The task is to find the strain along [111] under uniaxial stress that brings the mean nearest-neighbour distance of HgTe (zinc blende) to 2.853 Å, within 0.001 Å. Each run is a calculation with r2SCAN in the unnamed plane-wave code. Only the settings -1, 0, +1 and +2 % can be computed. Values between them are not available.

The first run, at 0 %, gives 2.846 Å. The current value is too low. We recall that stretching a crystal usually moves its atoms apart. This points to +2 % as the next setting, and the calculation gives 2.853 Å. The target of 2.853 Å is thus met. The search required two runs.